Calculations with PBEsol in GPAW were made to find at which biaxial strain in the (100) plane the mean nearest-neighbour distance of CdCu2SiTe4 (I-42m) would come to 2.563 Å, with a tolerance of 0.002 Å. No settings other than -4.5, -3, -1.5 and 0 % could be used for the runs.

At -4.5 %, the first calculation yielded 2.550 Å. The value obtained so far was too low. Since stretching a crystal usually moves its atoms apart, the next run used -1.5 %, which gave 2.567 Å. The runs at -4.5 % and -1.5 % enclosed the target. The next setting, -3 %, was taken from between them and gave 2.558 Å. No setting met the tolerance. The target of 2.563 Å fell between the results for the adjacent settings -3 % and -1.5 %, of which -1.5 % came closer with 2.567 Å. Linear interpolation placed the target at about -2.2 %.